## Pressure as a handle on the mean nearest-neighbour distance of Ba2ScCu3O7 (Pmmm)

At which pressure does the mean nearest-neighbour distance of Ba2ScCu3O7 (Pmmm) come to 2.033 Å, within 0.001 Å? Calculations with r2SCAN in the unnamed code answer this. You may choose from 0, 2, 4 and 8 GPa, and no other settings are possible.

At 0 GPa, the first run gives 2.045 Å.

So far the result is too high, and it is known that pressure usually brings the atoms closer together. The search therefore continues with 2 GPa and obtains 2.039 Å.

The last two runs, joined by a straight line, point to about 4.0 GPa. At 4 GPa, the nearest setting available, the result is 2.033 Å.

This result lies within the tolerance, and the search ends here.